Searching crystals that contain cobalt for a given net spin moment per atom

Here's the question. We have 14 crystals that contain cobalt. Which one has a net spin moment per atom of 0.88 μB, within 0.05 μB? We calculate the net spin moment per atom with PBE in VASP 6.6.1, one candidate at a time. Each candidate has a known volume per atom from earlier calculations. They are listed below.

```
candidate             volume per atom (Å³)
Fe4CoB2As (I4/mcm)                    10.0
Hf6Al8Ga8Co7 (Fm-3m)                  14.9
Ta2NbCo3Ge3 (Ima2)                    14.3
Y2CoNi2P5 (Ibam)                      14.8
LiCoF4 (I4_1/amd)                     12.8
FeCo2Ni4Pt (P4mm)                     11.7
VCo3N (Pm-3m)                         10.5
CoNi2TeO6 (R3)                        10.8
CoSi12B2 (Imma)                       15.1
CaCoCO2 (P4/mmm)                      11.1
MnFe2Co9 (P4/mmm)                     11.1
CoAgSnSb (Pmn2_1)                     19.7
CoNiRh5B3 (Cm)                        11.1
CoPd5SiGe2 (Pm)                       14.8
```

Earlier results for crystals that contain cobalt show a pattern. Those with a larger volume per atom mostly have a smaller net spin moment per atom. We use that to pick the next candidate. For CoPd5SiGe2, the net spin moment per atom is 0.12 μB. That's our starting point. The value is too low, so we move to a smaller volume per atom. We take CaCoCO2 (11.1 Å³) and get 0.05 μB. The result for CaCoCO2 moved away from the target. That goes against the rule of thumb. So the volume per atom isn't all that counts. We keep going. Since the value fell short of the target, Fe4CoB2As was chosen for its smaller volume per atom of 10.0 Å³. Its result was 0.89 μB. That is within the tolerance of the target. So we have found it, after three runs.